The question is at which pressure the band gap of LaScO3 (P3m1) reaches 4.08 eV, within 0.01 eV. We answer it with rSCAN calculations in Quantum ESPRESSO 7.5. Structure relaxation was done first, with r2SCAN, and the values here build on those structures. The settings we can actually compute are 0, 2, 4 and 8 GPa, and no others.

At 0 GPa the result is 4.04 eV. The first run used a setting at the end of the range. Its result was too low. Only settings on one side remain. The next run uses 4 GPa. It gives 4.11 eV. Fit a straight line to the last two results and the target lands at roughly 2.3 GPa. At 2 GPa, the nearest setting, we get 4.08 eV. That lands within the tolerance around the target 4.08 eV, and we stop.